Matching a prescribed band gap within a set of crystals that contain strontium

Among 15 crystals that contain strontium, we search for one with a band gap of 0.43 eV within 0.10 eV. Candidates are computed one by one using LDA in Elk. The structures used here come from relaxations with PBEsol.

Each candidate's mean atomic mass, available beforehand, is tabulated below.

```
candidate,structure,mean atomic mass (u)
Sr3MgO4,Pm-3m,43.9
Sr3BiAs,Pm-3m,109.4
SrO,rock salt,51.8
NaSr,CsCl type,55.3
Sr3BiN,Pm-3m,97.2
SrHfO3,cubic perovskite,62.8
SrTiO3,cubic perovskite,36.7
BaSrHfTiO6,F-43m,54.7
Sr2SeS,P4/mmm,71.6
SrMgO2,P4/mmm,36.0
SrHfS3,cubic perovskite,72.5
SrCl2,fluorite,52.8
SrCd,CsCl type,100.0
BaSr3S4,Pm-3m,66.1
SrIr2,cubic Laves,157.4
```

Earlier results for crystals that contain strontium indicate that those with a higher mean atomic mass mostly have a smaller band gap, which is used to guide the search.

The first candidate, SrIr2, gives a band gap of 0.00 eV. A lower mean atomic mass is needed, and Sr3BiAs (109.4 u) is calculated next, returning 0.00 eV. Next is Sr3BiN, whose mean atomic mass of 97.2 u is lower. Its result is 0.20 eV. From a straight line through the two latest points, the target lies near a mean atomic mass of 83.2 u. We calculate SrHfS3, at 72.5 u, and obtain 0.45 eV. This identifies the crystal sought, which concludes the search.